The aim is to find the pressure giving SiS2 (I-42d) a band gap of 3.072 eV, accurate to 0.040 eV. Each run is an MS1 calculation in VASP. The set of possible runs is fixed: 0, 1.5, 3 and 6 GPa.

A first calculation at 0 GPa yields 3.898 eV. With the first run at the end of the available range and its result too high, the search can only move one way. Next is 3 GPa, which gives 3.458 eV. Drawing a straight line through the last two results puts the target at roughly 5.6 GPa. We therefore run at 6 GPa, the closest setting available, and get 3.060 eV. That is close enough to the target of 3.072 eV, and the search stops after three runs.